## Search among crystals of three elements for a target band gap

Which of 10 crystals of three elements has a band gap of 0.792 eV, within 0.090 eV? Candidates are run in turn with revPBE in VASP 6.6.1. For each candidate, the formation energy from earlier calculations is as follows.

```
candidate  structure  formation energy (eV/atom)
MgZn5S6         P3m1                     −0.8537
Li4BrCl3        Cmmm                     −1.6837
ScInN2          C2/m                     −0.6144
HfRuP          P-62m                     −1.0435
Ta2RuN3          P-6                     −0.2563
ScAlN2          C2/m                     −1.3029
Zn5CdS6         P3m1                     −0.7147
ScGaN2          C2/m                     −0.7626
GaAuRe2       P4/mmm                      0.5211
Al2SbAs        P-4m2                     −0.3073
```

For crystals of three elements, earlier results link a higher formation energy to a mostly smaller band gap. The next candidate is chosen on that basis.

First candidate: HfRuP. Calculated band gap: 0.000 eV.

The value falls short of the target. Next is ScAlN2, which has a lower formation energy (−1.3029 eV/atom). Result: 0.842 eV.

That matches the target of 0.792 eV, so this crystal is the one sought. The search is complete after two runs.